Which of the crystals of space group R-3m has the wanted elastic constant C11?

This search goes through 13 crystals of space group R-3m, calculating one elastic constant C11 at a time with LDA in GPAW, until one comes within 20 GPa of 157 GPa. The mean nearest-neighbour distance of each candidate is known from earlier calculations and is listed below.

```
candidate	mean nearest-neighbour distance (Å)
KScO2	2.25
ScInN2	2.24
RbScSe2	2.84
ScGaN2	2.15
Mg2PI	2.70
LiAlSe2	2.58
Ba2PI	3.26
LiYS2	2.66
LiAlS2	2.44
InCuO2	1.90
NaInF4	2.14
GaCuO2	1.87
ScAlN2	2.09
```

The choice of candidate is guided by earlier results for crystals of space group R-3m, in which a larger mean nearest-neighbour distance mostly came with a lower elastic constant C11. The search starts with RbScSe2, which gives 87 GPa. The value falls short of the target, so we go to a smaller mean nearest-neighbour distance. For LiYS2 (mean nearest-neighbour distance 2.66 Å), the result is 128 GPa. The linear estimate from the last two results is a mean nearest-neighbour distance of about 2.53 Å. The closest remaining candidate is LiAlSe2, with 2.58 Å, and it yields 144 GPa. Since this is close enough to 157 GPa, we have found the crystal and stop here after three runs.